The question is which of 12 point defects in crystals that contain titanium has a change in volume per atom of 5.300 %, to within 0.200 %. The change in volume per atom is calculated for one candidate at a time with rSCAN in VASP.

From earlier work, the distance to the site's neighbours of each candidate is as follows.

```
candidate,crystal structure,defect,mean distance to neighbours (Å)
Hf3TiN4,R-3m,25% C,2.2556
Ti2SiGe,C2/m,25% As,2.8857
Zr2Hf2TiN5,R-3m,20% B,2.3299
Ti2AlCu,Cmmm,25% Zr,2.8240
ZrTiVN3,P3m1,16.7% Cl,2.7007
Ti6C5N,P-3m1,16.7% Hf,2.2548
TiO2,rutile,"12.5% In, +1.2% biaxial strain in the (001) plane",2.1260
Hf4TiN5,R-3m,20% C,2.2065
TiTaSi4,P2_1/m,6.25% Bi,2.7760
ZrHf2Ti2N5,I4/mmm,20% O,2.2477
ZrTiN2,R-3m,25% W,2.1693
Zr2TiPdSi4,Pm,25% Ga,2.6953
```

As a guide: in earlier results for point defects in crystals that contain titanium, a larger distance to the site's neighbours usually came with a larger change in volume per atom. A first run on ZrTiN2 with 25% W returns a change in volume per atom of -2.520 %. Too low. Moving to a larger distance to the site's neighbours, we try Ti2AlCu with 25% Zr (2.8240 Å), which gives 5.423 %. This is the crystal we were looking for, so the search stops here.